# Looking through crystals of space group I4mm for a target net spin moment per atom

To find, among 13 crystals of space group I4mm, the one with a net spin moment per atom of 0.98 μB, within 0.09 μB, I calculated the candidates one by one using r2SCAN in VASP 6.6.1. I should add that the structures used here had already been relaxed with PBEsol.

From earlier calculations, the density of states near the Fermi level of each candidate is already known, as the table below shows.

| candidate | DOS within 0.2 eV of the Fermi level (states/eV per atom) |
|---|---|
| Fe4Ni3 | 0.634 |
| LuMn2AlAs | 0.541 |
| KYIrO4 | 0.499 |
| AlCoPtRu2 | 0.994 |
| Fe2CoNi2 | 0.696 |
| ZrHfCrN3 | 0.262 |
| TaCrN2 | 0.466 |
| GdMn2AlAs | 0.632 |
| KFe2BiAs | 0.490 |
| MnFeCo | 0.800 |
| Hf2Ti2CrN5 | 0.467 |
| EuPtGe3 | 0.569 |
| HfTiCrN3 | 0.358 |

Since earlier results for crystals of space group I4mm show that a higher density of states near the Fermi level mostly comes with a larger net spin moment per atom, I let this guide the choice.

The first candidate was Fe4Ni3, with a net spin moment per atom of 1.83 μB. This was too high, which called for a lower density of states near the Fermi level. I chose TaCrN2 at 0.466 states/eV per atom, and the result was 0.57 μB. From a straight line through the last two results I estimated a density of states near the Fermi level of about 0.521 states/eV per atom, and LuMn2AlAs, at 0.541 states/eV per atom, was the closest one still untried. Its result was 0.95 μB. This is therefore the crystal the search was meant to find, reached after three runs.